# Finding the share of Al replaced by Ga that gives Al4PN3 (Pm) the wanted estimated Vickers hardness

Using SevenNet-l3i5 in SevenNet, we look for the share of Al replaced by Ga at which Al4PN3 (Pm) reaches an estimated Vickers hardness of 8.55 GPa, allowing 0.09 GPa either way. Runs can only be done at the following settings: 0, 25, 50 and 75 %.

The first result, at 50 %, is 8.78 GPa. The value is too high, but one run does not show the direction. We try 25 % next and get 9.79 GPa. That moved away from the target, so we switch to the other side and try 75 %. The result is 8.54 GPa. This is close enough to the target of 8.55 GPa, which ends the search after three runs. An interpolation between the runs puts exactly 8.55 GPa at roughly 74.0 %.

Here are all the runs described above, in the order we did them:

```
share replaced (%)  estimated Vickers hardness (GPa)
50                                              8.78
25                                              9.79
75                                              8.54
```